Task: find which of 12 point defects in crystals that contain silicon has a substitution energy of 1.508 eV, within 0.200 eV. The substitution energy is calculated for one candidate at a time with PBEsol in the unnamed code. The change in volume per atom of every candidate is known from earlier calculations and is listed below.

\begin{tabular}{lrrr}
\hline
candidate & crystal structure & defect & change in volume (\%) \\
\hline
PtSi & Pnma & Fe-doped, cell of 32 atoms & -1.58 \\
WSiGe & C2/m & As-doped, cell of 36 atoms & 0.18 \\
CuAgHgSiSe4 & I-4 & Au-doped, cell of 32 atoms & -1.00 \\
CoSi2 & fluorite & As-doped, cell of 24 atoms & 4.45 \\
TiTaSi4 & Amm2 & As-doped, cell of 30 atoms & 0.91 \\
Si2N2O & Cmc2\_1 & In-doped, cell of 40 atoms & 2.97 \\
NiSi2 & fluorite & Ga-doped, cell of 24 atoms & 0.44 \\
Hf3Si2 & P4/mbm & Sb-doped, cell of 30 atoms & 1.84 \\
Si7Ge & Pm & B-doped, cell of 32 atoms & -2.93 \\
MgSiP2 & I-42d & Ge-doped, cell of 40 atoms & 0.94 \\
WSiC2 & R3m & B-doped, cell of 28 atoms & -2.37 \\
MgZnSi2O6 & R3 & In-doped, cell of 40 atoms & 3.95 \\
\hline
\end{tabular}

In earlier results on point defects in crystals that contain silicon, changes in volume per atom and substitution energies mostly rise together, a larger change in volume per atom going with a higher substitution energy. The search relies on this.

The first candidate is As-doped WSiGe, with a substitution energy of 0.357 eV. Since the value is too low, the next candidate is Sb-doped Hf3Si2, whose change in volume per atom is larger (1.84 %). Result: 1.169 eV. The last two results give a linear estimate of about 2.53 % for the change in volume per atom, so In-doped Si2N2O, at 2.97 %, is next. It gives 6.114 eV. After three runs, the search stops with no crystal found. The results and the guiding rule place the required change in volume per atom between 1.84 % and 2.97 %. None of the remaining candidates lies there, and the nearest value obtained is 1.169 eV, for Sb-doped Hf3Si2.